### The strain normal to the plane of K3TeF (Pm-3m) as a function of biaxial strain in the (001) plane

At which biaxial strain in the (001) plane does the strain normal to the plane of K3TeF (Pm-3m) reach 1.2 %, within 0.1 %? We answer this with PET-OMat-S calculations in UPET 0.3.1. The choice of settings is limited to -2.4, -1.2, +1.2 and +2.4 %.

The search begins at -1.2 %, with a result of 0.6 %.

The value so far is too low. Since a crystal that is stretched in a plane usually gets thinner across it, the next run uses -2.4 %. It gives 1.2 %. The result lies within the tolerance, and the target of 1.2 % is met after two runs.